**Finding the biaxial strain in the (001) plane that gives CsPbF3 (cubic perovskite) a target strain normal to the plane**

At which biaxial strain in the (001) plane does the strain normal to the plane of CsPbF3 (cubic perovskite) reach -0.89 %, within 0.09 %? We answer this with PBE calculations in VASP. We can only run the calculation at the following settings: -2, -1, +1 and +2 %.

Our first calculation is at -2 %. It gives 1.00 %. The current value is too high, and since a crystal that is stretched in a plane usually gets thinner across it, we choose -1 % for the next run. It yields 0.48 %. Drawing a straight line through the last two points, we expect the target at about +1.6 %. At +2 %, the nearest setting we can use, the result is -0.85 %. This is close enough to -0.89 %, so the search is complete after three runs.